### SnSiO4 (Cmmm): finding the biaxial strain in the (100) plane that gives a target minimum direct gap

To find the biaxial strain in the (100) plane at which SnSiO4 (Cmmm) has a minimum direct gap of 2.788 eV, within 0.030 eV, a series of r2SCAN+D3(BJ) calculations was run in the unnamed plane-wave code. All crystals were first relaxed with PBE, and the calculations were then performed on the relaxed structures. Only the settings -1.6, -0.8, 0, +0.8 and +1.6 % were available for the runs.

We start at 0 %, where the calculation yields 2.515 eV. To learn which way the value moves, a second run is made at +0.8 %, since the result so far is too low. This run gives 2.376 eV. From the last two runs, a linear estimate puts the target at about -1.57 %. The closest setting available is -1.6 %, and there the result is 2.773 eV. Since this falls within the tolerance, the search is finished.